Suppose we need the electron affinity of HfC (zinc blende) to be 3.036 eV, to within 0.003 eV. At which thickness of a film with (110) faces does that happen? Calculations with PBE in GPAW 26.7.0 can tell us. Before you choose, check which settings are available. The calculations exist only for 3.6, 7.1, 10.7 and 14.3 Å.

Our first try is at 10.7 Å, and it gives 3.026 eV. That is too low. With only one run, we do not yet know which way to go, so a second run is made at 3.6 Å. It gives 3.185 eV. Since the results at 3.6 Å and 10.7 Å fall on either side of the target, 7.1 Å is a sensible next step. It gives 3.034 eV. This result is close enough to the target of 3.036 eV, and the search stops here after three runs.